Here is the question. At which pressure does the density of Ba3ZnP2O (P4/mmm) reach 4.46 g/cm³, within 0.03 g/cm³? We answer it with r2SCAN calculations in the unnamed code. Nothing between the listed points is computed. The available settings are 0, 1.5, 3 and 4.5 GPa.

At 0 GPa, the first run gives 4.21 g/cm³. The value came out too low. What we know is that pressure raises the density. So 1.5 GPa is the sensible next step. It gives 4.37 g/cm³. The last two runs define a straight line. That line reaches the target around 2.3 GPa. So we go to 3 GPa, which gives 4.51 g/cm³. Look at 1.5 GPa and 3 GPa, which sit next to each other. The target 4.46 g/cm³ falls between their results. But neither one is close enough. Of the two, 3 GPa comes closest, at 4.51 g/cm³. Drawing a line between them, we would hit the target near 2.5 GPa.